**Finding the share of In replaced by Ga that gives InSb (rock salt) a chosen mean nearest-neighbour distance**

The task is to find the share of In replaced by Ga at which the mean nearest-neighbour distance of InSb (rock salt) reaches 2.99 Å, within 0.01 Å. Calculations with r2SCAN in VASP answer it. Only 0, 25, 50, 75 and 100 % can be used. Other settings are not available for runs.

At 0 %, the first calculation gives 3.04 Å.
No setting lies past the one used first. That first value was too high. The search can therefore move in one direction only. It moves to 25 %, which gives 3.01 Å.
A straight line through the last two runs reaches the target at about 42 %. The nearest available setting is 50 %. It gives 2.96 Å.
25 % and 50 % are neighbouring settings. The target of 2.99 Å lies between their results. Neither result is within the tolerance. The closest is 25 %, at 3.01 Å. A straight line between the two results reaches the target at about 35 %.